The aim is to set the biaxial strain in the (0001) plane so that BaSr2Ti3O9 (P-3m1) reaches a volume per atom of 12.85 Å³, to within 0.02 Å³. Calculations with SevenNet-l3i5 in SevenNet 0.13.0 are used for this. Runs are only possible at 0, +0.8, +1.6 and +2.4 %.

A first calculation at 0 % gives 12.56 Å³. The result so far is too low. Physics gives a guide here: stretching a crystal usually gives it more volume. Following it, we choose +1.6 % and obtain 12.84 Å³. This is within the tolerance, so the search ends.